The aim was to find, among 12 films with (11-20) faces, one whose ionisation energy is 6.8 eV to within 0.1 eV, calculating candidates one after another with PBE in GPAW. The table below lists the band gap of each candidate, as known from earlier calculations.

| candidate | crystal structure | film | band gap (eV) |
|---|---|---|---|
| CaCuP(11-20) | P6_3/mmc | 8.1 Å | 0.73 |
| Ge2SnTeSe2(11-20) | P3m1 | 4.1 Å | 1.02 |
| In2CS(11-20) | R3m | 5.8 Å | 0.39 |
| MgHg2SeS2(11-20) | P3m1 | 6.4 Å | 1.35 |
| ZnGeAsP(11-20) | R3m | 4.0 Å | 1.17 |
| ZnCdSe2(11-20) | R3m | 4.2 Å | 2.09 |
| ZnHgSeS(11-20) | R3m | 6.2 Å | 1.30 |
| TiZnO3(11-20) | R3c | 10.3 Å | 2.18 |
| YScInN3(11-20) | P3m1 | 5.0 Å | 0.40 |
| NaHClF(11-20) | R3m | 6.1 Å | 4.77 |
| CuInS2(11-20) | P3m1 | 5.9 Å | 0.46 |
| Ge3Sn(11-20) | P3m1 | 6.3 Å, H-capped | 1.68 |

The choice is guided by earlier results for films with (11-20) faces, in which a larger band gap mostly came with a higher ionisation energy.

We started with MgHg2SeS2(11-20), which gives 5.8 eV.

This is too low, so we turned to a crystal with a larger band gap: TiZnO3(11-20), whose band gap is 2.18 eV, gives 6.8 eV.

This lies within the tolerance around the target of 6.8 eV, so this crystal is the one sought, found after two runs.